# Target strain normal to the plane of HfCl4 (P2/c): determination of the biaxial strain in the (001) plane

Calculations with rev-vdW-DF2 in VASP 6.6.1 determine the biaxial strain in the (001) plane at which the strain normal to the plane of HfCl4 (P2/c) comes to 1.1 %, within 0.1 %. Calculations are available only at -2, -1, +1 and +2 %.

At −1 %, the first result is 0.5 %. The current value is too low. It is known that a crystal that is stretched in a plane usually gets thinner across it, so the search moves to −2 % and obtains 1.1 %. The result is within the tolerance, so the search stops here, after two runs.